# Effective hole mass across crystals that contain scandium

The question is which of 11 crystals that contain scandium has an effective hole mass of 0.66 mₑ, within 0.07 mₑ. I calculated the effective hole mass for one candidate at a time, with mBJ in VASP. Before these calculations, the structures were relaxed with PBEsol. I looked up the band gap for each candidate in earlier calculations. The table below lists them.

```
candidate          band gap (eV)
Sc2AlInN4 (R-3m)           2.340
ScAl2InO6 (I-42m)          3.493
ScInO3 (Cm)                4.554
ScInBi2O6 (R-3)            3.659
ScZn2Al3O8 (R-3m)          5.520
YSc2GaN4 (I4/mmm)          1.476
ScGaN2 (R-3m)              2.449
Y6ScInN8 (C2/m)            1.425
ScGaO3 (R3c)               5.947
LuScO3 (R3m)               4.565
ScInN2 (P-4m2)             2.390
```

Among crystals that contain scandium, a larger band gap mostly goes with a larger effective hole mass. That is what earlier results show. It guided my choice here. ScInO3 came first. Its effective hole mass is 3.36 mₑ. Too high, so I picked Y6ScInN8, whose band gap is smaller at 1.425 eV. Its result is 0.71 mₑ. So this is the crystal that meets 0.66 mₑ.